**Finding the pressure at which HfTiS2O2 (Cmmm) reaches a wanted lattice parameter b**

We look for the pressure at which HfTiS2O2 (Cmmm) has a lattice parameter b of 8.6775 Å (to within 0.0100 Å), using PBE+U in VASP 6.6.1. Runs can be performed at 0, 4, 8, 12 and 16 GPa, but not at any intermediate setting.

The first calculation, at 12 GPa, yields 8.5065 Å. Because pressure usually shortens the lattice parameters, a value that is too low points toward 8 GPa. That run gives 8.5499 Å. A straight line through the last two runs reaches the target at about -3.8 GPa. The nearest available setting, 0 GPa, gives 8.6827 Å. This matches the target of 8.6775 Å within the tolerance, so the search ends.

The runs are gathered in the table that follows, in the order they were performed.

| pressure (GPa) | b (Å) |
|---|---|
| 12 | 8.5065 |
| 8 | 8.5499 |
| 0 | 8.6827 |